# Na4Br3Cl (Pm-3m): band gap against biaxial strain in the (001) plane

We look for the biaxial strain in the (001) plane that brings the band gap of Na4Br3Cl (Pm-3m) to 5.613 eV. A deviation of 0.009 eV is allowed. The method is HSE06@PBE, in GPAW. Before these calculations, the structures were relaxed with r2SCAN. We can run the calculation at -1, 0, +1 and +2 % only.

Start at 0 %. The result is 5.562 eV. This is too low. One run does not show which way to go. So a second run is made at +1 %. It gives 5.501 eV. The last two runs give a straight line. It reaches the target at about -0.8 %. We run at -1 %, the nearest setting, and get 5.617 eV. This is within the tolerance of the target value. We stop here after three runs.